At what biaxial strain in the (111) plane does the strain normal to the plane of Mg4TeSe3 (Pm-3m) come to -1.12 %, give or take 0.10 %? This search answers the question with HISS calculations run in the unnamed plane-wave code. Runs are available at -2, -1, +1 and +2 % and at no other settings.

The first run, at -1 %, gives 0.56 %.

The value obtained so far is too high. Since a crystal that is stretched in a plane usually gets thinner across it, the next run uses +1 %, which gives -0.56 %.

A straight line through the last two runs reaches the target at about +2.0 %. The nearest available setting is +2 %, which gives -1.11 %.

With this result inside the tolerance, we stop after three runs.